Minimum direct gap among crystals that contain sulfur

The task is to find, among 14 crystals that contain sulfur, one with a minimum direct gap of 0.498 eV, within 0.070 eV. Candidates are calculated one by one with rev-vdW-DF2 in CP2K 2026.2. Structure relaxation was done separately, with r2SCAN.

Each candidate's mean atomic mass is already available. The table shows it:

| candidate | structure | mean atomic mass (u) |
|---|---|---|
| TiSn3Se2S6 | C2 | 62.9 |
| BaSnS2 | P2_1/c | 80.0 |
| ZnS | R3m | 48.7 |
| Cd8Se5S3 | R3m | 86.9 |
| MgSO4 | Cmcm | 20.1 |
| Cd5TeSeS3 | Imm2 | 86.5 |
| GaInS3 | C2/m | 56.1 |
| MgCd2HgS4 | I-42m | 72.2 |
| BaTiAg2S4 | I222 | 66.1 |
| Pb4TeSe2S | C2/m | 143.3 |
| CsTaS3 | P6_3mc | 82.0 |
| Zn4TeSeS2 | P3m1 | 66.5 |
| ZnS | wurtzite | 48.7 |
| ZnS | zinc blende | 48.7 |

Earlier work on crystals that contain sulfur links mean atomic mass to minimum direct gap. A higher mean atomic mass mostly comes with a smaller minimum direct gap. The choice of candidates follows this.

1. For the first candidate, BaSnS2, the minimum direct gap is 1.803 eV.
2. Since the result is too high, the next choice is Cd8Se5S3, with a higher mean atomic mass of 86.9 u. The calculation gives 0.457 eV.

This is within the tolerance. The search is complete.